To find which of 8 crystals of space group Amm2 reaches a refractive index of 2.157 (within 0.040), candidates were run one by one with PBEsol in Quantum ESPRESSO 7.5. Below are the candidates with their band gap, obtained in earlier calculations.

| candidate | band gap (eV) |
|---|---|
| K5PS4Cl2 | 2.77 |
| RbNbO3 | 2.17 |
| HfSi3C4 | 0.87 |
| AlB3N4 | 3.05 |
| ZrSi3C4 | 0.83 |
| TiSi3C4 | 1.39 |
| Ag5PS4Cl2 | 1.34 |
| Al4AsP3 | 1.19 |

Guided by earlier results for crystals of space group Amm2, where a larger band gap mostly came with a lower refractive index, the search picks candidates accordingly. Starting with TiSi3C4 gives a refractive index of 3.220. With the result too high, the search moves to AlB3N4, whose band gap is 3.05 eV, a larger value. It yields 2.180. This is the crystal the search was looking for, so it ends here.